# Search for a target formation energy among crystals that contain bismuth

This section identifies which of 10 crystals that contain bismuth has a formation energy of -0.257 eV/atom, within 0.040 eV/atom. The formation energy is calculated for one candidate at a time with LDA in VASP.

The table below lists the volume per atom of each candidate, taken from earlier calculations.

| candidate | volume per atom (Å³) |
|---|---|
| BiSbTeSe2 (R3m) | 28.0 |
| Al2BiAs (R3m) | 26.6 |
| YPtBi (half-Heusler) | 24.0 |
| Ag2SnBiAsS6 (P312) | 20.6 |
| LaPtBi (half-Heusler) | 26.4 |
| Bi4TeSO4 (Cmmm) | 18.4 |
| K2TaBiS6 (P4/mmm) | 25.0 |
| SnPbBi2 (P-6m2) | 37.7 |
| SrNbBiS6 (P312) | 23.4 |
| MgTiBi2O6 (R3) | 12.0 |

Earlier results for crystals that contain bismuth show that those with a larger volume per atom mostly have a higher formation energy. This trend guides the choice of candidates.

Calculated first, SnPbBi2 has a formation energy of 0.164 eV/atom.

As the result exceeds the target, the next candidate has a smaller volume per atom. This is BiSbTeSe2, at 28.0 Å³, which gives -0.260 eV/atom.

This crystal is therefore the one sought, and the search ends.